### The net spin moment per atom of crystals that contain nitrogen: looking for a target value

Which of 13 crystals that contain nitrogen has a net spin moment per atom of 0.608 μB, within 0.030 μB? To find out, the net spin moment per atom was calculated for one candidate after another with rev-vdW-DF2 in VASP 6.6.1. For each of the candidates, the volume per atom is known from previous calculations. These values are given below.

\begin{tabular}{lr}
\hline
candidate & volume per atom (Å³) \\
\hline
CuSiH12N2O6 (P-1) & 6.826 \\
CuGeH12N2O6 (P-1) & 7.166 \\
Co2NF (R3m) & 11.007 \\
Cu2NCl (P-6m2) & 15.822 \\
VNiBr2N2 (P-6m2) & 16.343 \\
VPbAsN (P3m1) & 18.753 \\
CrMoN3F3 (Cm) & 14.599 \\
FeC2S2N2 (C2/m) & 16.120 \\
HfNbCr2N2 (P4mm) & 11.477 \\
CrCuIN (R3m) & 17.568 \\
MnPb2N2 (I4/mmm) & 19.096 \\
VFeN2Cl2 (P-6m2) & 15.295 \\
CrPb2N2 (I4/mmm) & 19.441 \\
\hline
\end{tabular}

For crystals that contain nitrogen, earlier results suggest that a larger volume per atom usually goes with a larger net spin moment per atom. This trend helped to decide which candidate to try next.

The search started with FeC2S2N2, giving a net spin moment per atom of 0.571 μB.

The value is below the target, so the next candidate has a larger volume per atom. This is VNiBr2N2 (16.343 Å³), which gives 0.381 μB.

Contrary to the rule of thumb, VNiBr2N2 is further from the target, so other factors besides the volume per atom must play a part. The search continues. Since the result is too low, I moved to MnPb2N2, whose volume per atom is larger at 19.096 Å³, and this gives 0.599 μB.

This lies close enough to the target of 0.608 μB, so the search ended with this crystal after three runs.